For Ga6PN5 (P31m), the biaxial strain in the (0001) plane giving a mean nearest-neighbour distance of 2.0128 Å, within 0.0009 Å, was sought. The runs used MACE-MPA-0 in MACE. Runs were available for 0, +0.5, +1 and +1.5 %, and only for these.

The run at 0 % came first and yielded 2.0061 Å. The value so far was too low. Because stretching a crystal usually moves its atoms apart, the next run used +1 %, which gave 2.0152 Å. Since the results at 0 % and +1 % bracketed the target, the next run was at +0.5 %, which lies between them. The result was 2.0108 Å. For the target of 2.0128 Å, the search stopped at the neighbouring settings +0.5 % and +1 %, whose results lay on opposite sides of it and outside the tolerance. Of these, +0.5 % came closer, with 2.0108 Å. A straight-line estimate between the two gave about +0.73 %.

All runs are collected in the table below, in the sequence in which they were performed.

| strain (%) | mean nearest-neighbour distance (Å) |
|---|---|
| 0 | 2.0061 |
| 1 | 2.0152 |
| 0.5 | 2.0108 |